Which biaxial strain in the (100) plane gives SiGe2C (P-4m2) a volume per atom of 16.69 Å³, within 0.05 Å³? Calculations with r2SCAN in GPAW settle this. We can run the calculations only at -2, -1, 0, +1 and +2 %.

The first run, at 0 %, gives 16.45 Å³.

So far the result is too low. We know that stretching a crystal usually gives it more volume, so the next run uses +1 % and gives 16.70 Å³. This lies within the tolerance, so the search stops here after two runs.